At which biaxial strain in the (0001) plane does the mean nearest-neighbour distance of Zr2Hf2C3N (R-3m) reach 2.298 Å, within 0.003 Å? I ran PBE calculations in CP2K to find out. Calculations were possible at -2.4, -1.2, 0, +1.2 and +2.4 %, and at no other settings.

At 0 % the result is 2.312 Å. Stretching a crystal usually moves its atoms apart. Given that the value is too high, -1.2 % is the sensible next setting, and it gives 2.299 Å. That is within the tolerance, so the search stops here.